We searched 11 films that contain tin for one with a surface energy of 0.73 J/m² (within 0.07 J/m²). Candidates were calculated one after another with PET-OMAD-S in UPET.

From earlier calculations we had the following values of mean nearest-neighbour distance for the candidates.

| candidate | crystal structure | film | mean nearest-neighbour distance (Å) |
|---|---|---|---|
| Ge2SnTe2Se(11-20) | P3m1 | 4.2 Å | 2.695 |
| Mg2Sn2As3(11-20) | R3m | 10.1 Å | 2.647 |
| Si2Sn(110) | I4_1/amd | 5.2 Å | 2.427 |
| Mg2SiSnN4(100) | I-4 | 11.8 Å | 1.865 |
| PdPtSnSb(11-20) | P3m1 | 6.2 Å | 2.646 |
| ZnSnTeSe(11-20) | R3m | 10.2 Å | 2.549 |
| Sn4S5(001) | I4/m | 11.1 Å | 2.627 |
| SnPbTeSe(11-20) | R3m | 4.4 Å | 2.809 |
| GeSn2Te2Se(11-20) | P3m1 | 6.4 Å | 2.738 |
| Zr2SnC(11-20) | P6_3/mmc | 5.0 Å | 2.390 |
| Au2SnTe3(100) | Imm2 | 6.8 Å | 2.703 |

The choice followed earlier results for films that contain tin, in which a larger mean nearest-neighbour distance was mostly accompanied by a lower surface energy.

1. The search began with Ge2SnTe2Se(11-20). Its surface energy was 0.24 J/m².
2. The value was below the target. We moved to a smaller mean nearest-neighbour distance and took ZnSnTeSe(11-20) (2.549 Å), which gave 0.26 J/m².
3. This was too low, so a crystal with a smaller mean nearest-neighbour distance came next: Zr2SnC(11-20), whose mean nearest-neighbour distance is 2.390 Å. It gave 2.07 J/m².
4. Joining the last two results by a straight line gave a mean nearest-neighbour distance of about 2.508 Å. We took Si2Sn(110), the nearest remaining candidate at 2.427 Å, and got 1.08 J/m².

No crystal was found. The rule used for the search, together with the results up to that point, placed the required mean nearest-neighbour distance between 2.427 Å and 2.549 Å. None of the remaining candidates had a value there. Of the crystals computed, Si2Sn(110) came closest, with 1.08 J/m².